For SiC (zinc blende), the strain along [110] under uniaxial stress is sought at which the mean nearest-neighbour distance equals 1.8869 Å, with a tolerance of 0.0002 Å. The values are obtained from calculations with PET-MAD-S 1.6 in UPET. Results can be obtained at -2, -1, 0, +1 and +2 %, and at no other settings.

At +1 %, the first run produces a value of 1.8875 Å. The result so far is too high. The relation that stretching a crystal usually moves its atoms apart determines the side on which the search continues, and the calculation at -1 % yields 1.8792 Å. The target is enclosed by the values obtained at -1 % and +1 %. A run at 0 %, situated between the two, produces 1.8870 Å. With this result the target of 1.8869 Å is met within the tolerance, and the search is complete.